**Pressure needed for a given Fermi velocity in MoP (WC type)**

We look for the pressure that brings the Fermi velocity of MoP (WC type) to 6.524 ×10⁵ m/s, within 0.020 ×10⁵ m/s, using PBEsol calculations in VASP 6.6.1. Runs are possible only at the following settings: 0, 2, 4, 6 and 8 GPa.

The search starts at 0 GPa, which gives 6.273 ×10⁵ m/s. The value from the first run, taken at an end of the range, is too low. This leaves the settings on one side only, and 2 GPa comes next, giving 6.362 ×10⁵ m/s.

By a straight line through the last two points, the target lies at about 5.6 GPa. 6 GPa is nearest and gives 6.531 ×10⁵ m/s. That is within the tolerance. The search stops here, after three runs.